Problem: which of 12 crystals of three elements has a band gap of 1.756 eV, within 0.200 eV? The band gap is calculated with GLLB-SC in GPAW, one candidate at a time. The geometries come from an earlier relaxation with PBE. Known in advance for every candidate: the mean atomic mass.

| candidate | mean atomic mass (u) |
|---|---|
| NaNO3 (R32) | 17 |
| SrSnSe2 (Fd-3m) | 91 |
| MgZn7S8 (P3m1) | 46 |
| Cs2TeSe2 (Cmc2_1) | 110 |
| SrSb2O6 (P-31m) | 47 |
| AlIn4P5 (Imm2) | 64 |
| Hf3PtS8 (R-3m) | 82 |
| AlInP2 (P3m1) | 51 |
| Si3GeO8 (P-4m2) | 24 |
| YInN2 (I4_1/amd) | 58 |
| LiInO2 (I4_1/amd) | 38 |
| ZrHfO4 (Pmmn) | 56 |

Earlier results for crystals of three elements show that those with a higher mean atomic mass mostly have a smaller band gap. This guides the choice of the next candidate.

We start with ZrHfO4. The result is 7.337 eV. The last result is too high, so the next candidate has a higher mean atomic mass: SrSnSe2, with 91 u. It gives 2.629 eV. To lower the result, Cs2TeSe2 is taken next, with a higher mean atomic mass of 110 u. It gives 1.782 eV. This crystal meets the target 1.756 eV within the tolerance, so it is the one sought. The search ends after three runs.